## Control of the density of Sc2Ge2O7 (C2/m) by way of the biaxial strain in the (100) plane

The aim is to find the biaxial strain in the (100) plane at which Sc2Ge2O7 (C2/m) has a density of 4.07 g/cm³, to within 0.01 g/cm³. Each run uses MS1 in VASP 6.6.1. No setting other than -1.5, -0.75, 0, +0.75 and +1.5 % is available for a run.

Starting at 0 %, the calculation returns 4.14 g/cm³. The value so far is too high. Since stretching a crystal usually lowers its density, the next setting is +0.75 %. It gives 4.10 g/cm³. By a linear estimate from the two most recent runs, the target lies at about +1.31 %. At +1.5 %, the nearest available setting, the result is 4.07 g/cm³. The search ends here, after three runs. The result is within the tolerance.